# Finding the pressure that gives WMoN2 (P3m1) the wanted volume per atom

For WMoN2 (P3m1), the pressure is varied until the volume per atom is 10.148 Å³ within 0.008 Å³. Each run is a revPBE calculation in SIESTA. Possible settings: 0, 2, 4 and 6 GPa only.

At 0 GPa the result is 10.319 Å³. Next run: 2 GPa, chosen because the value is too high and pressure lowers the volume per atom. It gives 10.262 Å³. A straight line through the last two runs reaches the target at about 6.0 GPa. The nearest available setting is 6 GPa, which gives 10.153 Å³. Close enough to 10.148 Å³, and the search stops here.

Runs described so far, listed in the order made:

| pressure (GPa) | volume per atom (Å³) |
|---|---|
| 0 | 10.319 |
| 2 | 10.262 |
| 6 | 10.153 |